Searching crystals of space group Pmm2 for a chosen formation energy

The target is a formation energy of -3.014 eV/atom, within 0.100 eV/atom. The candidates are 11 crystals of space group Pmm2. One candidate at a time is calculated with PBEsol in CP2K.

Already known for all candidates is the mean atomic mass. It appears in the table.

```
candidate  mean atomic mass (u)
ZrHfMo2N4                 64.71
Zr3GeO8                   39.52
TaMoCN                    75.73
GaInSbP                   84.32
GaInSbN                   80.08
Al4SbAsP2                 45.82
BaCaTi2O6                 36.91
TaWC2                     97.20
ZrTiPb2O6                 64.95
CoPdBiAs                 112.31
GaInSbAs                  95.31
```

This search draws on earlier results for crystals of space group Pmm2. In those, the formation energy was mostly higher when the mean atomic mass was higher. The next candidate is chosen accordingly.

The search starts with TaMoCN. The result is -0.760 eV/atom.

The target is lower. Hence BaCaTi2O6 is tried, whose mean atomic mass is lower at 36.91 u. Its value is -3.196 eV/atom.

The linear estimate from the last two results is a mean atomic mass of roughly 39.81 u. Zr3GeO8, with 39.52 u, is the closest of those left, and its result is -2.949 eV/atom.

This crystal is the one that was looked for.